**Setting the mean nearest-neighbour distance of TaSiGe (I4mm) through the share of Ta replaced by Mo**

Which share of Ta replaced by Mo brings the mean nearest-neighbour distance of TaSiGe (I4mm) to 2.71 Å? We accept anything within 0.01 Å. To find out, we run PBE in Quantum ESPRESSO. Nothing between the listed points is computed. The available settings are 0, 25, 50, 75 and 100 %.

We start at 0 %. The result is 2.73 Å.

With the extreme setting yielding an excessive value in the first run, the remaining candidates all lie on a single side. The subsequent calculation at 25 % returns 2.71 Å.

This is close enough to 2.71 Å. We are done, after two runs.